Among 12 crystals with the half-Heusler structure, one with a lattice parameter a of 5.874 Å, within 0.030 Å, is sought. Calculations use MACE-MPA-0+D3(BJ) in MACE 0.3.16, one candidate per run. The mean atomic mass of each candidate is already known and is listed below.

| candidate | mean atomic mass (u) |
|---|---|
| ZrPtSn | 135.0 |
| TiNiSi | 44.9 |
| TaFeSb | 119.5 |
| TiNiGe | 59.7 |
| LuNiBi | 147.5 |
| BaIBr | 114.7 |
| LiAlSi | 20.7 |
| LiGaSi | 34.9 |
| VFeSb | 76.2 |
| LiInSi | 49.9 |
| HfNiGe | 103.3 |
| NbFeSb | 90.2 |

Within crystals with the half-Heusler structure, earlier results link a higher mean atomic mass to a larger lattice parameter a in most cases. The selection relies on this.

Starting with LuNiBi, the calculated lattice parameter a is 6.327 Å. The result is above the target, so the next candidate has a lower mean atomic mass: TaFeSb, at 119.5 u. It gives 5.860 Å. This crystal satisfies the requirement, so no further candidates are checked. Total: two runs.